We want to find the biaxial strain in the (001) plane at which the minimum direct gap of BaSr2Ti3O9 (P4/mmm) reaches 3.202 eV, within 0.004 eV. To answer this, we run HSE03 calculations in VASP 6.6.1. We take the crystal structures as relaxed earlier with r2SCAN. We are restricted here to a fixed set of settings, namely -1.6, -0.8, 0, +0.8 and +1.6 %.

Our starting point is 0 %. There the result is 3.186 eV. That lies below the target. To see which direction helps, we add a run at +0.8 %, and obtain 3.154 eV. We moved the wrong way, and the next run is at -0.8 %, on the other side. It yields 3.201 eV. The result is within the tolerance of the target value, so no further runs are needed. In total the search took three runs.